**Determination of the pressure at which AlP (zinc blende) attains a prescribed density**

The pressure at which the density of AlP (zinc blende) reaches 2.362 g/cm³, within 0.004 g/cm³, is determined from calculations with PBE in ABINIT. The settings accessible to the calculations are restricted to 0, 1, 2 and 3 GPa.

The first calculation, at 0 GPa, gives 2.304 g/cm³.

Because pressure raises the density, and the current value is too low, the search was moved to 2 GPa. There, 2.359 g/cm³ was obtained. The target value, 2.362 g/cm³, is thus reached within the tolerance, and the search was stopped.